Choosing the share of La replaced by Y that gives LaLuO3 (Pnma) a wanted volume per atom

Here the task is to find which share of La replaced by Y gives LaLuO3 (Pnma) a volume per atom of 14.147 Å³, within 0.050 Å³, and MACE-MPA-0 calculations in MACE 0.3.16 do the work. Keep in mind, though, that runs are possible at 0, 25, 50, 75 and 100 % and nowhere in between.

Beginning at 75 %, the result is 13.870 Å³. That is too low, and from a single run we can't tell which way to move, so the second run goes at 100 %. It gives 13.614 Å³.

The linear estimate from the last two runs is about 48 %. We take 50 %, as close as we can get, which gives 14.121 Å³. So we have hit the target of 14.147 Å³ within the tolerance, and it took three runs in total.